# A screen of crystals that contain oxygen by minimum direct gap

Which of 11 crystals that contain oxygen has a minimum direct gap of 3.3 eV, within 0.2 eV? This is answered by calculating the minimum direct gap of one candidate at a time, with LDA in Quantum ESPRESSO. All crystal structures in this set come from an earlier relaxation with r2SCAN+D3(BJ). Each candidate's mean atomic mass was available from the start and is listed below.

```
candidate  structure  mean atomic mass (u)
ScHO2           R-3m                 19.49
H2O         I4_1/amd                  6.00
Zn2SO4          P2/c                 32.40
HC5SIO        P2_1/c                 26.22
PH2C8OF3         P-1                 13.47
Bi4Te3O3         R3m                126.67
GaN5O14          I-4                 18.19
Hg2SO4          P2/c                 71.03
ScHO2         P2_1/m                 19.49
AlHO2         Cmc2_1                 15.00
HgO             Pnma                108.29
```

Among crystals that contain oxygen, earlier results suggest that the minimum direct gap mostly falls as the mean atomic mass rises. The search uses this to choose the next candidate.

First, AlHO2 is calculated. Its minimum direct gap is 5.4 eV.

To bring the result down, the search picks a crystal with a higher mean atomic mass: Hg2SO4 (71.03 u). It gives 2.6 eV.

To bring the result up, the search picks a crystal with a lower mean atomic mass: Zn2SO4 (32.40 u). It gives 3.2 eV.

With this result the search is complete. It took three runs in total.